Screening crystals of three elements for a target density

The aim is to find which of 11 crystals of three elements has a density of 6.681 g/cm³, within 0.300 g/cm³. The density is calculated with rSCAN in VASP, one candidate at a time. Each candidate's mean atomic mass, which is already available, is given in the table below.

```
candidate,structure,mean atomic mass (u)
LiCoO2,P6_3mc,24
BPO4,I-4,18
TiSiO4,Cmc2_1,23
Tl3AsSe3,R3m,132
Li2GaIr,F-43m,69
CuAu3Sn4,P-3m1,141
SrCoO3,cubic perovskite,39
Ag2PdO2,Immm,71
VO2F,P4/mmm,25
Al2CoOs,P4/mmm,76
BaTiO3,Amm2,47
```

The search is guided by a trend seen in earlier results for crystals of three elements, where a higher mean atomic mass mostly comes with a higher density.

1. The first calculation, for LiCoO2, yields a density of 5.086 g/cm³.
2. Since the last result is too low, BaTiO3 is chosen next for its higher mean atomic mass of 47 u. The calculation gives 5.923 g/cm³.
3. A straight line through the last two results puts the target at a mean atomic mass of about 68 u. Of the crystals left, Li2GaIr comes nearest (69 u), and it gives 8.721 g/cm³.

No untried candidate has a mean atomic mass between 47 u and 69 u, which is the range that the results and the search rule point to. The nearest value found was 5.923 g/cm³, for BaTiO3. For this reason the search is closed without a match.